Tuning the effective hole mass of Ti2ZnGeO6 (R3) by biaxial strain in the (0001) plane

At which biaxial strain in the (0001) plane does the effective hole mass of Ti2ZnGeO6 (R3) come to 2.8 mₑ, within 0.2 mₑ? We answer this with PBEsol calculations in VASP 6.6.1. A relaxation with r2SCAN precedes these calculations and fixes the structures. Runs are available at -3, -2, -1 and 0 % and at no other setting.

We start at 0 % and obtain 6.7 mₑ. With the first run at an end setting already too high, the search continues in the one direction left open. It tries -1 % and obtains 6.0 mₑ. Since the last step goes the right way but stops short, we move on to -2 % and get 4.2 mₑ. A straight line through the last two runs reaches the target at about -2.8 %. The nearest available setting, -3 %, gives 2.9 mₑ. The run at -3 % gives 2.9 mₑ, which meets the target of 2.8 mₑ. The search takes four runs.